Our goal is a minimum direct gap of 1.53 eV, within 0.10 eV, among 10 crystals of space group P3m1. We run rSCAN in Quantum ESPRESSO on one candidate at a time. Structure relaxation was done beforehand, using PBE. For every candidate, the mean atomic mass is known beforehand and listed here.

| candidate | mean atomic mass (u) |
|---|---|
| ScAlN2 | 25 |
| BaAlSiH | 48 |
| LiAuCl2 | 69 |
| ZnCdO2 | 52 |
| Zn2CdS3 | 57 |
| SiC | 20 |
| MgZnO2 | 30 |
| Zn2CdO3 | 49 |
| MgZn3O4 | 36 |
| LiCuCl2 | 35 |

Within crystals of space group P3m1, earlier results link the two properties. Crystals with a higher mean atomic mass mostly have a smaller minimum direct gap, and we pick the next candidate with this in mind.

The search begins with SiC. Its minimum direct gap is 3.30 eV. That is too high, so we move to a crystal with a higher mean atomic mass: BaAlSiH, at 48 u. It gives 1.36 eV. Since the result is too low, the next candidate should have a lower mean atomic mass. We take MgZn3O4 (36 u) and get 1.62 eV. This crystal meets the target of 1.53 eV within the tolerance, so we stop after three runs.